Dependence of the lattice parameter b of GeSeS (Pc) on the share of Ge replaced by Si

For GeSeS (Pc), the share of Ge replaced by Si is varied until the calculated lattice parameter b equals 7.8043 Å within 0.0040 Å. All runs use LDA in GPAW. Calculations are available only at the settings 0, 25, 50, 75 and 100 %.

Starting at 50 %, the calculation produces 7.8175 Å. The first result exceeds the target. To learn which way the value changes, a second run is made at 25 %, and it yields 7.8071 Å. The result falls within the tolerance, which ends the search after two runs.